The goal is to find which of 11 crystals of the Cu3Au type has a formation energy of 0.188 eV/atom, within 0.040 eV/atom. The formation energy is calculated with RPA@r2SCAN in VASP 6.6.1, one candidate at a time. The atomic positions and cells were relaxed with r2SCAN beforehand.

The table below shows the known mean atomic mass of each candidate.

```
candidate  mean atomic mass (u)
VRu3                      88.54
HfPd3                    124.44
Pd3Ru                    105.08
TaIr3                    189.40
TiPd3                     91.78
TaRu3                    121.04
Pt3Ru                    171.58
Ni3Ru                     69.29
Mn3Fe                     55.16
VIr3                     156.90
TaRh3                    122.42
```

Earlier results for crystals of the Cu3Au type show a trend. Those with a higher mean atomic mass mostly have a lower formation energy. We use this to guide the choice.

The search begins with TiPd3. Its formation energy is −0.673 eV/atom. The last result is below the target. So I looked for a lower mean atomic mass. Ni3Ru has a mean atomic mass of 69.29 u and gives 0.190 eV/atom. The result lies within the tolerance. This crystal is the answer, found after two runs.